### On the strain along [0001] under uniaxial stress required for a given volume per atom of Sc2AlN3 (P-3m1)

The question considered here is which strain along [0001] under uniaxial stress gives Sc2AlN3 (P-3m1) a volume per atom of 10.166 Å³, to within 0.006 Å³. It is answered with CHGNet 0.3.0+D3(BJ) calculations carried out in the chgnet package. The set of settings at which calculations were possible is limited to -1.6, -0.8, 0, +0.8 and +1.6 %.

The starting point is 0 %, for which the calculation returns 10.149 Å³. The value obtained so far is too low. Since stretching a crystal usually gives it more volume, the next run uses +0.8 %, which gives 10.180 Å³. No available setting meets the target. The target of 10.166 Å³ lies between the results for the neighbouring settings 0 % and +0.8 %, yet neither result falls within the tolerance. The closer of the two is +0.8 %, with 10.180 Å³. Linear interpolation between them reaches the target at approximately +0.44 %.